Finding the shear strain between [0001] and [1-100] that gives WN (WC type) a chosen mean nearest-neighbour distance

We want the shear strain between [0001] and [1-100] that brings the mean nearest-neighbour distance of WN (WC type) to 2.1382 Å, to within 0.0040 Å. Calculations with CHGNet 0.3.0 in the chgnet package are used to find it. The available settings are 0, +2.25, +4.5 and +6.75 %. Calculations at any other setting cannot be requested.

Our first setting is +2.25 %. The result is 2.1903 Å. This is above the target, and one run does not show which way to go, so a second run is made at +4.5 %. It gives 2.1575 Å. A straight line through the last two runs reaches the target at about +5.8 %. The nearest setting available is +6.75 %, which gives 2.1378 Å. That is close enough to 2.1382 Å to fall within the tolerance, and the search stops after three runs.